Screening crystals that contain oxygen for volume per atom

Among 11 crystals that contain oxygen, one with a volume per atom of 12.5 Å³ within 0.3 Å³ is sought. Candidates are calculated one after another using LDA in CP2K. The candidates and their previously known mean atomic mass are as follows.

\begin{tabular}{lrr}
\hline
candidate & structure & mean atomic mass (u) \\
\hline
SnO & wurtzite & 67.4 \\
ZnGeO3 & R-3 & 37.2 \\
KYCu2O4 & Amm2 & 39.9 \\
Cu2O & Pn-3m & 47.7 \\
TiGe2O6 & C222 & 32.1 \\
InPO3 & R3m & 38.8 \\
NiO & R-3m & 37.3 \\
Sn3PbO4 & Amm2 & 78.4 \\
Ti2GeO2 & I-4m2 & 40.1 \\
MgZnGe2O6 & R3 & 33.1 \\
MgGeO3 & P4mm & 29.0 \\
\hline
\end{tabular}

In earlier work on crystals that contain oxygen, crystals with a higher mean atomic mass were mostly found to have a larger volume per atom. The search uses this tendency to select candidates.

Calculated first, NiO has a volume per atom of 8.4 Å³. As the result falls short of the target, the next candidate has a higher mean atomic mass. This is Cu2O, at 47.7 u, which gives 12.4 Å³. This crystal thus meets the target of 12.5 Å³ within the tolerance and ends the search after two runs.